A target density among crystals that contain arsenic

Let's find which of 9 crystals that contain arsenic reaches a density of 5.93 g/cm³, within 0.07 g/cm³. The density of each candidate comes from PBE in VASP 6.6.1, one at a time. The mean atomic mass of every candidate is known in advance, so here it is.

```
candidate           mean atomic mass (u)
Si3As (P4/mmm)                        40
Ga4AsP3 (P-4m2)                       56
B4As3N (P-43m)                        35
GaAs (Imm2)                           72
LiGe2As3 (P-3m1)                      63
AlIn2As3 (I-4m2)                      80
Si3As (Cu3Au type)                    40
Sn4As (Im-3m)                        110
Sb2As2C (Immm)                        81
```

So for crystals that contain arsenic, the earlier results suggest a rule: when the mean atomic mass is higher, the density is mostly higher too. We use that to pick candidates.

First we calculate Si3As (Cu3Au type). The result is 4.07 g/cm³.

The value is below the target, so we move to Sn4As, with its higher mean atomic mass of 110 u. It gives 5.90 g/cm³.

This is close enough to the target of 5.93 g/cm³, so the search can stop with this crystal.